Which of 8 crystals of four elements has a mean nearest-neighbour distance of 2.3346 Å, within 0.0200 Å? Candidates are calculated one by one with PBE+D3(BJ)-ATM in the unnamed plane-wave code. Mean atomic mass is already known for all candidates:

```
candidate  structure  mean atomic mass (u)
ScBiS2O       P4/nmm                    67
Ba2ZrHfO6     P4/mmm                    64
RbGeIBr2      P4/mmm                    89
Ba2HfTiO6       Pmm2                    60
HfTi2CN2        Imm2                    52
YScSi2O7          C2                    27
YBiS2O        P4/nmm                    76
AlGaIn2O6      P-6m2                    42
```

For crystals of four elements, a higher mean atomic mass has mostly gone with a larger mean nearest-neighbour distance in earlier results. That trend steers the selection.

1. First candidate: Ba2HfTiO6. Mean nearest-neighbour distance: 2.1419 Å.
2. Result too low. Next candidate ScBiS2O, mean atomic mass 67 u, higher than before. Result 2.4146 Å.
3. Line through the last two results: mean atomic mass ≈ 65 u. Nearest candidate left is Ba2ZrHfO6 at 64 u. It gives 2.2690 Å.

Search closed without a match. From the results so far and the selection rule, the wanted crystal should have a mean atomic mass between 64 u and 67 u, but none of the untried candidates falls in that range. Closest result: 2.2690 Å for Ba2ZrHfO6.